### Which of the crystals of space group R3m that contain selenium has the wanted minimum direct gap

We look for a crystal with a minimum direct gap of 2.4 eV within 0.1 eV among 9 crystals of space group R3m that contain selenium. Each candidate gets its own HSE06 calculation in the unnamed plane-wave code. We take the crystal structures from an earlier relaxation with PBE.

The table below lists the known mean atomic mass of each candidate.

| candidate | mean atomic mass (u) |
|---|---|
| Mg4TeSe3 | 58 |
| Mg2Zn3Te3Se2 | 79 |
| Ca2Zn3Te3Se2 | 82 |
| Zn3Cd2Te3Se2 | 96 |
| Zn2Pb2Te3Se | 126 |
| Cd5Te4Se | 115 |
| Zn3Be2Te3Se2 | 75 |
| Zn2Cd2Te3Se | 102 |
| ZnHgTeSe | 118 |

Earlier results on crystals of space group R3m that contain selenium guide the search. In that group, crystals whose mean atomic mass is higher mostly have a smaller minimum direct gap.

We start with Zn2Pb2Te3Se, which gives 1.7 eV. The result falls short of the target. Next comes Zn3Cd2Te3Se2, whose mean atomic mass is lower at 96 u, and it yields 1.0 eV. The result for Zn3Cd2Te3Se2 moves away from the target, against the rule of thumb, so the mean atomic mass is not all that counts. The search continues. Since the value is too low, we choose Mg4TeSe3, with a lower mean atomic mass of 58 u, and obtain 2.4 eV. This meets the target 2.4 eV, so this crystal is the one we look for. The search ends after three runs.